The aim here is to find the strain along [1-100] under uniaxial stress at which CrN (P6_3/mmc) attains a density of 7.012 g/cm³, to within 0.006 g/cm³. The answer comes from calculations with PBEsol, run in SIESTA 5.4.2. Within this study, a crystal can be computed at -3, -2, -1 and 0 % only.

The search begins at 0 %, where the result is 6.973 g/cm³. It is well established that stretching a crystal usually lowers its density. As the current result was too low, the setting -1 % was the sensible next choice, and it returned 7.013 g/cm³. The value is acceptably close to 7.012 g/cm³, and no further runs are required.